The question is which biaxial strain in the (001) plane brings the density of Al3GaSb2P2 (P-4m2) to 3.74 g/cm³, within 0.01 g/cm³. Calculations with SevenNet-l3i5 in SevenNet 0.13.0 answer it. The set of possible settings is limited to 0, +1, +2 and +3 %.

The search starts at 0 %. The result is 3.81 g/cm³. The value so far is too high. It is known that stretching a crystal usually lowers its density. This points to +1 %. The run there gave 3.77 g/cm³. The linear estimate from the last two runs is about +1.7 %. The closest setting on offer is +2 %. The result is 3.74 g/cm³. This is close enough to 3.74 g/cm³. The search is complete.